Candidates for a target maximum zone-centre phonon frequency without LO shift among crystals that contain gallium

Target: a maximum zone-centre phonon frequency without LO shift of 407.2 cm⁻¹, within 20.0 cm⁻¹, among 15 crystals that contain gallium. Each candidate is calculated separately with MACE-MPA-0 in MACE. The mean atomic mass of each candidate is already known:

| candidate | structure | mean atomic mass (u) |
|---|---|---|
| NbGaGeC | P3m1 | 61.8 |
| GaRu | CsCl type | 85.4 |
| AlGaCu2Te2Se2 | C2 | 79.6 |
| AlGa6As3P4 | R3m | 56.7 |
| Ga2In2SbP3 | Amm2 | 73.0 |
| VGaC2 | P6_3mc | 36.2 |
| CaAlGaTe4 | I222 | 92.5 |
| YGaN2 | R-3m | 46.7 |
| GaBiO3 | Cm | 65.3 |
| Al3Ga2AsP4 | Imm2 | 41.9 |
| Al2Ga3Sb3As2 | Cm | 77.8 |
| Al2GaInSbAs3 | Amm2 | 73.1 |
| GaNi2Ru | Heusler | 72.0 |
| Li2GaInO4 | P2/m | 32.8 |
| Ga5BP3N3 | Cm | 41.2 |

In earlier results for crystals that contain gallium, mean atomic mass and maximum zone-centre phonon frequency without LO shift mostly move in opposite directions, with a higher mean atomic mass corresponding to a lower maximum zone-centre phonon frequency without LO shift. Candidates are chosen accordingly.

The search begins with GaNi2Ru, for which the calculated maximum zone-centre phonon frequency without LO shift is 185.8 cm⁻¹. This is too low, so a crystal with a lower mean atomic mass is next: YGaN2, with a mean atomic mass of 46.7 u. It gives 541.2 cm⁻¹. A straight line through the previous two results gives a mean atomic mass of about 56.2 u for the target. Next is AlGa6As3P4 (56.7 u), the nearest remaining, with 420.5 cm⁻¹. This crystal satisfies the tolerance for the target value 407.2 cm⁻¹, which ends the search after three runs.